### The Young's modulus of crystals of 5 elements and the search for a prescribed value

The aim is to identify, among 9 crystals of 5 elements, one with a Young's modulus of 142 GPa within 3 GPa. The candidates are calculated one after the other with rigid-ion Morse in LAMMPS 22 Jul 2025.

The mean nearest-neighbour distance of each candidate is known from earlier calculations and is listed in the table below.

\begin{tabular}{lrr}
\hline
candidate & structure & mean nearest-neighbour distance (Å) \\
\hline
BaSrTiSnO6 & P4/mmm & 2.15 \\
ZrSiGeSnO8 & Pmmm & 1.91 \\
BaSrZrTiO6 & Pmmm & 2.16 \\
BaSrZrSnO6 & P4/mmm & 2.23 \\
BaSrZrSnO6 & Pmmm & 2.23 \\
ZrTiCoNiO6 & R3 & 1.99 \\
Ba2SrZr2SnO9 & P3m1 & 2.24 \\
Li2Sc2SiGe3O12 & P1 & 1.75 \\
Mg4Ti2SiGeO12 & R3 & 1.88 \\
\hline
\end{tabular}

In earlier results for crystals of 5 elements, the Young's modulus mostly rises with the mean nearest-neighbour distance, a larger mean nearest-neighbour distance going with a higher Young's modulus. This trend guides the selection.

The calculation is first performed for ZrSiGeSnO8, yielding a Young's modulus of 303 GPa.

A crystal with a smaller mean nearest-neighbour distance is needed because the last value is too high. The choice falls on Li2Sc2SiGe3O12 (mean nearest-neighbour distance 1.75 Å), which gives 142 GPa.

Since this value lies within the tolerance, the crystal is identified as the one that was sought, two runs having been made in all.